We want the mean nearest-neighbour distance of NaCNO (R3m) at 1.4841 Å, within 0.0020 Å. Calculations with PBEsol in Quantum ESPRESSO 7.5 tell us which pressure achieves this. Runs are available at 0, 2.5, 5 and 7.5 GPa and at no other setting, so the answer must be one of these.

We start with 2.5 GPa and obtain 1.4946 Å. The value so far is too high. Since pressure usually brings the atoms closer together, we move to 5 GPa, which gives 1.4828 Å. With this value inside the tolerance, the search is complete after two runs.